The aim is to find the biaxial strain in the (100) plane at which the volume per atom of Zr3HfC2N2 (Cm) reaches 12.276 Å³, within 0.030 Å³. This is determined by calculations with PBE in SIESTA 5.4.2. Calculations are available only at the following settings: -1.5, -0.75, 0, +0.75 and +1.5 %.

The search starts at 0 %, with a result of 12.556 Å³. It is known that stretching a crystal usually gives it more volume. As the value was too high, the search moved to -1.5 %, and the result was 12.291 Å³. The deviation from the target is within the tolerance. The search therefore ends.